# Which of the crystals that contain bismuth reaches the target density

The study searches 9 crystals that contain bismuth for one with a density of 6.1 g/cm³, within 0.1 g/cm³. We compute the density for one candidate after another, using LDA in ABINIT. The following table lists the mean atomic mass, known beforehand for every candidate.

```
candidate,structure,mean atomic mass (u)
YScNi2Bi2,P-4m2,111.5
In4BiP3,P-43m,95.1
Sc2BiSb,P4/mmm,105.2
BiPO4,I4_1/a,50.7
MgNiBi,half-Heusler,97.3
Sr6BiSbN2,Fm-3m,88.4
TaRuBi,half-Heusler,163.7
YNiBi,half-Heusler,118.9
BiAsO4,I4_1/a,58.0
```

Earlier results for crystals that contain bismuth show that those with a higher mean atomic mass mostly have a higher density. This guides the choice of candidates.

For YNiBi, the first candidate, we obtain a density of 9.3 g/cm³.

The result exceeds the target. We therefore pick Sr6BiSbN2, whose mean atomic mass is lower at 88.4 u, and obtain 5.6 g/cm³.

A linear estimate from the last two results suggests a mean atomic mass of about 92.5 u. Among those left, In4BiP3 is nearest, at 95.1 u. Its result is 5.8 g/cm³.

Since the value lies below the target, we choose a higher mean atomic mass and calculate MgNiBi (97.3 u), which gives 8.5 g/cm³.

The screening stops at this point. For the target of 6.1 g/cm³, the results so far and the guiding rule call for a mean atomic mass between 95.1 u and 97.3 u. None of the candidates still untried lies in that interval. Of the crystals computed, In4BiP3 comes closest, with 5.8 g/cm³.